Calculations with LDA in CP2K 2026.2 are used to find out at which share of Si replaced by Ge the density of Si (diamond) equals 5.210 g/cm³, within 0.100 g/cm³. Only the following settings are available for runs: 0, 12.5, 62.5, 87.5 and 100 %.

A first calculation at 12.5 % yields 2.821 g/cm³.

Too low, but a single point says nothing about the slope. We therefore run at 0 %, which gives 2.383 g/cm³.

The linear estimate from the last two runs is about 81 %. The nearest setting we can use is 87.5 %, and it yields 5.176 g/cm³.

The value falls within the tolerance, so no further runs are needed. In all, the search took three runs.

The runs discussed so far are summarised below, in the sequence in which they were performed.

```
share replaced (%)  density (g/cm³)
12.5                          2.821
0                             2.383
87.5                          5.176
```